At what biaxial strain in the (11-20) plane does the density of GaAlP2 (P3m1) come to 3.052 g/cm³? A result within 0.010 g/cm³ is accepted, and each run is made with GFN1-xTB in tblite. It is assumed that runs are possible at -2.4, -1.2, 0, +1.2 and +2.4 % and at no other settings.

The search is begun at 0 %, where 3.005 g/cm³ is found.

It is known that stretching a crystal usually lowers its density. With the current value too low, the setting is therefore moved to -2.4 %, and 3.100 g/cm³ is obtained.

The linear estimate from the last two runs is about -1.2 %. Since -1.2 % is the nearest available setting, it is chosen, and it gives 3.053 g/cm³.

The required value, 3.052 g/cm³, is reproduced within the tolerance, and the search is concluded.